## Finding the strain along [1-100] under uniaxial stress that gives CoPtSeO (R3m) a chosen volume per atom

This section searches for the strain along [1-100] under uniaxial stress that brings the volume per atom of CoPtSeO (R3m) to 14.31 Å³, to within 0.01 Å³, using PBE calculations in VASP. Calculations can be run only at the settings 0, +0.75, +1.5 and +2.25 %, so the answer has to be taken from among these values.

The result of the first run, at 0 %, is 14.22 Å³.

It is known that stretching a crystal usually gives it more volume. As the value obtained so far is too low, the search moves to +1.5 %, and the result there is 14.31 Å³. This is close enough to the target to fall within the tolerance, and the search finishes with two runs.